Status of the search among crystals that contain copper for a wanted mean nearest-neighbour distance

The question is which of 11 crystals that contain copper has a mean nearest-neighbour distance of 2.669 Å, within 0.030 Å. I answer it by calculating the candidates one after another with PET-OMat-S in UPET. The following table lists the known mean atomic mass for each candidate.

| candidate | mean atomic mass (u) |
|---|---|
| Li2AlCuAs2 (R3m) | 42.4 |
| Zr2Hf2CuAu (C2/m) | 133.3 |
| ZnCu2PbTe4 (I-42m) | 113.8 |
| Cu3PS4 (P-43m) | 43.7 |
| AlNiCuMo (P4mm) | 61.3 |
| Mn2CoCuGeSn (P3m1) | 70.6 |
| Cs2MnCuI6 (P-3m1) | 114.6 |
| AlCu2Ag (P-3m1) | 65.5 |
| ZnGa2In2CuO8 (Pm) | 44.7 |
| Al6NiCu2 (P-3m1) | 38.6 |
| Al2CuRh (P4/mmm) | 55.1 |

Among crystals that contain copper, earlier results show that a higher mean atomic mass mostly goes with a larger mean nearest-neighbour distance. I let this guide which candidate to try.

I started with Zr2Hf2CuAu. Its mean nearest-neighbour distance comes out as 2.910 Å. The value is above the target. I therefore chose ZnCu2PbTe4, with its lower mean atomic mass of 113.8 u, and got 2.649 Å. I therefore ended the search here, since this is the crystal I set out to find.